Among 11 films with (001) faces that contain oxygen, which one reaches an ionisation energy of 5.283 eV, within 0.100 eV? Candidates are calculated one by one with PBEsol in Quantum ESPRESSO. Here is the mean nearest-neighbour distance for each candidate, taken from earlier calculations:

| candidate | crystal structure | film | mean nearest-neighbour distance (Å) |
|---|---|---|---|
| TiSiO4(001) | P2/c | 8.9 Å | 1.80 |
| Zn3W3S4O8(001) | – | 7 Å, S at the surface | 1.94 |
| TiO2(001) | I4_1/amd | 19.1 Å | 1.93 |
| YNbO4(001) | P2/c | 7.9 Å | 1.93 |
| Sr2PdO3(001) | – | 13 Å, Sr at the surface | 2.17 |
| MgO(001) | rock salt | 6.3 Å | 2.10 |
| ZrGeSeO3(001) | – | 10 Å, Se at the surface | 1.94 |
| Mg2Cd3O5(001) | – | 12 Å, Mg at the surface | 2.20 |
| ZrTiO4(001) | C2/m | 19.4 Å | 1.90 |
| NaIO4(001) | I4_1/a | 14.7 Å | 1.91 |
| LiGaO2(001) | I4_1/amd | 10.7 Å | 1.97 |

The choice is guided by a trend seen in earlier results for films with (001) faces that contain oxygen: a larger mean nearest-neighbour distance mostly goes with a lower ionisation energy.

For YNbO4(001), the first candidate, the calculation gives 7.214 eV.

Too high. Moving to a larger mean nearest-neighbour distance, the next candidate is Sr2PdO3(001) at 2.17 Å, giving 2.860 eV.

To bring the value up, LiGaO2(001) is next, as its mean nearest-neighbour distance is smaller (1.97 Å). The result is 5.618 eV.

Since the result is above the target, I picked MgO(001), with a larger mean nearest-neighbour distance of 2.10 Å, and got 5.279 eV.

Close enough: this is the crystal that was wanted.